This part records a search among 14 crystals that contain magnesium for a band gap of 1.00 eV, within 0.10 eV. Each candidate was calculated on its own with PBEsol in VASP 6.6.1. For reference, this table shows the formation energy of each candidate from earlier calculations.

| candidate | formation energy (eV/atom) |
|---|---|
| Mg2Zn4CdSnO8 (P1) | −1.6502 |
| Mg5ZnSe6 (C2/m) | −1.1120 |
| Li2MgTl (Heusler) | −0.2275 |
| Mg5Cd3Te8 (P222) | −0.6532 |
| MgHgSe10 (C2/m) | −0.0803 |
| MgAlB2C2 (Pmm2) | 0.2626 |
| MgZnGa (I-4m2) | 0.1907 |
| Mg3ZnF8 (Cmmm) | −3.2512 |
| Mg2Sn3O8 (C2/m) | −2.0316 |
| MgMnGe2N4 (Cm) | −0.0849 |
| Mg2ScNbO6 (Pmm2) | −2.7216 |
| MgGaInSnN4 (Pm) | −0.3565 |
| Mg4Te3Se (P-43m) | −0.9078 |
| MgZnNF (P3m1) | −1.0702 |

In my earlier results for crystals that contain magnesium, those with a higher formation energy mostly have a smaller band gap. I used this to guide the choice, but only within crystals that contain magnesium.

I started with Mg2Sn3O8, whose band gap came out as 2.33 eV. The value lies above the target, so I went on to Mg5ZnSe6, whose formation energy is higher (−1.1120 eV/atom). It gave 0.97 eV. Since this result is within the tolerance, I stopped here. This is the crystal the search was for.